At which pressure does the volume per atom of MgF2 (fluorite) reach 9.73 Å³, within 0.05 Å³? Calculations with PBEsol in ABINIT 10.8.3 answer this. Runs are possible at 0, 4, 8 and 16 GPa, and not at any setting in between.

The search starts at 0 GPa, with a result of 10.06 Å³. It is known that pressure lowers the volume per atom. As the value obtained so far is too high, the search moves to 8 GPa, and the result there is 9.45 Å³.

A straight line through the last two runs reaches the target at about 4.3 GPa. The nearest available setting is 4 GPa, which gives 9.73 Å³. This meets the target of 9.73 Å³ within the tolerance, and no further runs are needed.

All runs from the preceding steps appear in the table below, kept in the order in which they were made.

| pressure (GPa) | volume per atom (Å³) |
|---|---|
| 0 | 10.06 |
| 8 | 9.45 |
| 4 | 9.73 |